We look for the biaxial strain in the (001) plane that brings the mean nearest-neighbour distance of LaIrSi3 (I4mm) to 2.520 Å, allowing a tolerance of 0.001 Å. The calculations use r2SCAN+SOC in the unnamed plane-wave code. Calculations are available only at -3, -2, -1 and 0 %, so the answer has to be one of these settings.

A first calculation at -1 % yields 2.530 Å. The value so far is too high. Since stretching a crystal usually moves its atoms apart, the next setting to try is -3 %, which gives 2.510 Å. A linear estimate based on the last two results gives about -2.0 %. The closest setting available is -2 %, and there the result is 2.520 Å. That is close enough to 2.520 Å, and the search stops after three runs.